Search over biaxial strain in the (111) plane for a given maximum zone-centre phonon frequency without LO shift of KTaO3 (cubic perovskite)

For KTaO3 (cubic perovskite), the maximum zone-centre phonon frequency without LO shift depends on the biaxial strain in the (111) plane. Runs with r2SCAN in VASP find the biaxial strain in the (111) plane that gives 525 cm⁻¹, within 1 cm⁻¹. Only the settings 0, +0.8, +1.6 and +2.4 % can be computed.

First run at +1.6 %. Result: 518 cm⁻¹. This is too low. The direction is not yet known, so a second run is made at +2.4 %. It gives 510 cm⁻¹. Drawing a straight line through the last two results points to about +0.90 %. The next run is at +0.8 %, the nearest possible. It gives 526 cm⁻¹. This is within the tolerance. The search ends.